The share of Sn replaced by Nb at which the density of VSn3O8 (Immm) reaches 5.52 g/cm³, within 0.05 g/cm³, is determined from calculations with r2SCAN in VASP. The set of settings for which runs are possible is limited to 0, 33.3, 66.7 and 100 %.

At 0 %, a value of 6.40 g/cm³ is obtained.

A value that was too high was obtained at the extreme setting used first, so that only one side of the range was left to be searched. The calculation with 33.3 % gave 6.04 g/cm³.

The last two runs define a straight line that meets the target near 81 %. The closest setting that can be used is 66.7 %, which gives 5.74 g/cm³.

The straight line through the two latest values crosses the target at roughly 91 %. Accordingly, 100 % is chosen as the nearest available setting, and 5.50 g/cm³ is obtained.

The result therefore agrees with the target of 5.52 g/cm³ within the tolerance, so no further runs were made. In total, four runs were required.